Control of volume per atom in ZrGeO4 (I-4m2) by pressure

Problem: determine the pressure that gives ZrGeO4 (I-4m2) a volume per atom of 12.26 Å³ ± 0.03 Å³. Method: PBE, as run in Quantum ESPRESSO 7.5. The setting can take only the values 0, 2, 4, 6 and 8 GPa, and each run uses one of these.

We begin at 0 GPa, which yields 12.82 Å³. The current value is too high, and pressure lowers the volume per atom. Accordingly, 4 GPa is chosen next. It gives 12.53 Å³. The last two results, joined by a straight line, meet the target at about 7.7 GPa. At 8 GPa, the available setting closest to this, the result is 12.27 Å³. The target is reached within the tolerance after three runs, and the search ends here.

The table below lists all runs described above, in the order in which they were made.

```
pressure (GPa)	volume per atom (Å³)
0	12.82
4	12.53
8	12.27
```